The search covers 15 crystals of space group Pmm2 that contain antimony. Its aim is a Young's modulus of 70.2 GPa, within 3.0 GPa. Each step is one calculation with LDA in CP2K. Earlier calculations give the volume per atom of each candidate. The table lists these values.

| candidate | volume per atom (Å³) |
|---|---|
| GaSb3As3P | 23.196 |
| AlGa7Sb8 | 27.850 |
| In4Sb3P | 31.312 |
| Al2In2SbAsP2 | 24.851 |
| GaInSbAs | 27.721 |
| AlBSbAs | 20.030 |
| Al2GaInSb4 | 29.450 |
| AlGaIn2Sb2As2 | 27.742 |
| AlGaIn2Sb4 | 30.786 |
| Al4SbAs3 | 23.735 |
| Al4SbAsP2 | 22.462 |
| B4SbAsP2 | 13.174 |
| GaInSbP | 26.230 |
| GaIn3Sb2As2 | 29.185 |
| AlGaSbAs | 25.107 |

This search draws on earlier results for crystals of space group Pmm2 that contain antimony. In those, the Young's modulus was mostly lower when the volume per atom was larger. The next candidate is chosen accordingly. For In4Sb3P, the first candidate, the Young's modulus is 63.4 GPa. The value is too low. The search moves to a smaller volume per atom. For Al2GaInSb4, with 29.450 Å³, the result is 75.8 GPa. The linear estimate from the last two results is a volume per atom of roughly 30.291 Å³. AlGaIn2Sb4, with 30.786 Å³, is the closest of those left, and its result is 68.9 GPa. With this result the search is complete after three runs. This crystal is the answer.